The goal is to find the biaxial strain in the (001) plane at which the mean nearest-neighbour distance for AlFeBi2O6 (Pmm2) comes to 1.9558 Å, within 0.0007 Å. I ran rev-vdW-DF2 calculations in VASP 6.6.1 at several settings. The calculations can only be done at -1, 0, +1 and +2 %. Any answer has to come from that set.

Starting at 0 %, the result is 1.9467 Å. The value so far is too low. Since stretching a crystal usually moves its atoms apart, the next setting to try is +1 %, which gave 1.9513 Å. The linear estimate from the last two runs is about +2.0 %. I used the nearest available setting, +2 %, and got 1.9560 Å. +2 % does it, with 1.9560 Å. The target of 1.9558 Å was reached in three runs.